Calculations with PBEsol in VASP 6.6.1 are used to find the biaxial strain in the (0001) plane at which the density of states near the Fermi level of HfRhGe (P-62m) equals 0.766 states/eV per atom to within 0.009 states/eV per atom. No settings other than 0, +0.75, +1.5 and +2.25 % can be run.

The initial calculation is made at 0 % and returns 0.664 states/eV per atom.

Setting +1.5 % was chosen next. The first run, at the end of the available range, had given a value below the target, which leaves only settings on one side. The run with +1.5 % gives 0.747 states/eV per atom.

Not far enough yet. At +2.25 %, further along, the value is 0.790 states/eV per atom.

The target of 0.766 states/eV per atom lies between the results for +1.5 % and +2.25 %, which are neighbouring settings, but neither result falls within tolerance. The closest is +1.5 %, at 0.747 states/eV per atom. Linear interpolation between the two reaches the target at about +1.83 %. The search ends without a matching setting.